The aim was to find the share of C replaced by B for which the lattice parameter a of WMoC2 (Pmm2) equals 2.8173 Å to within 0.0020 Å. To this end, PBEsol calculations were run with GPAW. Calculations can be performed only at the following settings: 0, 6.25, 12.5 and 25 %.

At 12.5 %, a value of 2.8300 Å was obtained in the first run.

With the value above the target and only one run available, a second point was required. At 6.25 %, 2.8225 Å was obtained.

According to a straight line through the last two runs, the target lies at about 1.9 %. The closest setting available, 0 %, gave 2.8172 Å.

The target of 2.8173 Å is thus met within the tolerance, and the search is ended after three runs.